### Matching a wanted band gap within crystals that contain chromium

We search 9 crystals that contain chromium for a band gap of 1.36 eV, within 0.05 eV, calculating one candidate at a time with PBEsol in GPAW. Before these calculations, the crystal structures had been relaxed with rev-vdW-DF2.

The mean atomic mass of each candidate is already known and listed below.

| candidate | mean atomic mass (u) |
|---|---|
| CrSeS (P3m1) | 54.34 |
| Cr2ReMoO12 (Pm) | 36.13 |
| CrTe2 (Pa-3) | 102.40 |
| CrSBr (Pmmn) | 54.65 |
| CrAgP2Se6 (C2) | 69.56 |
| CrClO (P2/c) | 34.48 |
| CrBr3 (R-3) | 72.93 |
| CrTeSe (P3m1) | 86.19 |
| CrMoO6 (P2_1/m) | 30.49 |

Earlier results for crystals that contain chromium show that those with a higher mean atomic mass mostly have a smaller band gap. This guides the choice among the candidates.

1. The first candidate is CrClO, with a band gap of 1.29 eV.
2. To raise the result, we choose CrMoO6, whose mean atomic mass of 30.49 u is lower. The calculation gives 1.34 eV.

That settles the search: this crystal is the one wanted.